The question is which of 13 crystals of four elements reaches a band gap of 1.0 eV within 0.2 eV. Each candidate gets its own HSEsol calculation in VASP 6.6.1. The geometries come from an earlier relaxation with PBE.

I already have the mean atomic mass for all candidates, as follows.

| candidate | mean atomic mass (u) |
|---|---|
| La2GaInO6 (R-3) | 56 |
| HfTi2Pb3O9 (P4/mmm) | 69 |
| Ba2HfTiO6 (Fm-3m) | 60 |
| Ba2SrHf3O9 (P4/mmm) | 69 |
| BaTiSi3O9 (P-6c2) | 30 |
| InBSbAs (Pmm2) | 81 |
| CaHgGeSe3 (P-6) | 92 |
| AlIn2As2P (P3m1) | 73 |
| LaGdPt2Bi2 (P-4m2) | 184 |
| Hf2SiGeO8 (Immm) | 49 |
| Sr2TiSnO6 (Fm-3m) | 44 |
| K2InAuBr6 (Fm-3m) | 87 |
| ZnCu2SiSe4 (I-4) | 67 |

Among crystals of four elements, a higher mean atomic mass has mostly gone with a smaller band gap in earlier results, so I let that guide which candidate to try. The first candidate is La2GaInO6, and its band gap comes out as 4.6 eV. The result is too high. Next is CaHgGeSe3, whose mean atomic mass is higher at 92 u, and it gives 1.1 eV. CaHgGeSe3 meets the target with 1.1 eV, after two runs.